Among 11 crystals that contain aluminium, we look for a density of 5.4 g/cm³, with a tolerance of 0.1 g/cm³. The density is calculated with PET-OMAD-S in UPET, one crystal after another. The known mean atomic mass of each candidate is given in the following table.

```
candidate	structure	mean atomic mass (u)
TaAl6W	P4/mmm	65.84
AlGaIn3Sb5	Pm	105.00
Li3Al2	R-3m	14.96
AlGa2As3	P3m1	65.20
AlGa2InP4	I-42m	50.64
Al3Ga3InP7	Cm	44.41
YVAl6	Cmcm	37.72
AlInSe3	R3c	75.74
AlGa6As5N2	Cm	60.57
Al5SbAs3P	Cm	51.24
Al4CuAu	I422	61.41
```

In earlier results for crystals that contain aluminium, a higher mean atomic mass usually came with a higher density. The search makes use of this. We start with YVAl6, which gives 3.8 g/cm³. Too low, so we pick a higher mean atomic mass. For AlGa6As5N2, with 60.57 u, we get 5.4 g/cm³. This crystal is the one we were looking for.